Locating a crystal with a given minimum optical phonon frequency among crystals that contain indium

The task is to find, among 12 crystals that contain indium, a crystal whose minimum optical phonon frequency is 84.7 cm⁻¹ to within 3.0 cm⁻¹. Candidates are computed one by one with PBEsol in VASP.

The following table collects the volume per atom of the candidates, as found in earlier calculations.

```json
[
  {"candidate": "LaScInN3 (I4mm)", "volume per atom (Å³)": 14.180},
  {"candidate": "InCu2Au (P3m1)", "volume per atom (Å³)": 15.727},
  {"candidate": "InAuSe2 (P3m1)", "volume per atom (Å³)": 27.535},
  {"candidate": "In2CuAg (Pmm2)", "volume per atom (Å³)": 18.689},
  {"candidate": "In8As5P3 (Amm2)", "volume per atom (Å³)": 27.154},
  {"candidate": "Al3InSb4 (R3m)", "volume per atom (Å³)": 30.598},
  {"candidate": "ScInAg2 (Heusler)", "volume per atom (Å³)": 18.620},
  {"candidate": "In3AuP2Te2 (P-4m2)", "volume per atom (Å³)": 28.866},
  {"candidate": "GaIn4Sb5 (Imm2)", "volume per atom (Å³)": 33.366},
  {"candidate": "AlGa2InSb4 (Amm2)", "volume per atom (Å³)": 30.240},
  {"candidate": "AlInSe3 (R3c)", "volume per atom (Å³)": 22.672},
  {"candidate": "ZnIn2S4 (I-4)", "volume per atom (Å³)": 23.396}
]
```

Earlier results for crystals that contain indium show that those with a larger volume per atom mostly have a lower minimum optical phonon frequency. This guides the choice of the next candidate. For the first candidate, In3AuP2Te2, the calculation gives 16.8 cm⁻¹. The result lies below the target. We therefore move to LaScInN3, with a smaller volume per atom of 14.180 Å³, and obtain 83.4 cm⁻¹. The search is therefore over: this crystal meets the requirement.